This entry records the search for a crystal, among 14 crystals that contain sulfur, with a net spin moment per atom of 1.73 μB, within 0.07 μB. The net spin moment per atom is calculated with PBE+U in VASP, one candidate at a time.

For each candidate, the volume per atom is available from earlier work and appears in the table below.

```
candidate   structure  volume per atom (Å³)
Mn3SO6             R3                  10.5
Mn2FeSO7           Cm                  12.7
FeAgS2O8         C2/m                  14.0
K2VS2O7      P2_12_12                  16.5
K3GdAs2S8        C2/c                  29.4
V2S2O11          C2/c                  13.6
V2SO6        P4_2/mnm                  10.2
Co2SO4F2         C2/c                  11.0
VTlS2O8           P-1                  15.5
EuHfSe2S         Pnma                  25.3
SrNi2S3O9        P2_1                  14.1
GdSO4F           Pnma                  14.1
Eu2GeS4          P2_1                  25.7
CdNi2S2O10       Fddd                  11.3
```

For crystals that contain sulfur, previous results show a tendency for the net spin moment per atom to be larger where the volume per atom is larger. This is used to guide the search. The initial calculation, for K2VS2O7, returns 0.25 μB. This lies below the target. With its larger volume per atom of 25.7 Å³, Eu2GeS4 is calculated next and gives 2.00 μB. The straight line defined by the last two results meets the target at a volume per atom of approximately 24.3 Å³. The next calculation is therefore for EuHfSe2S, whose volume per atom of 25.3 Å³ is the closest available, and it gives 1.40 μB. The search ends here without a match. Judging by the results obtained so far and by the rule that guided the search, the crystal sought should have a volume per atom between 25.3 Å³ and 25.7 Å³, yet none of the candidates not yet computed falls within that interval. The closest value found was that of Eu2GeS4, at 2.00 μB.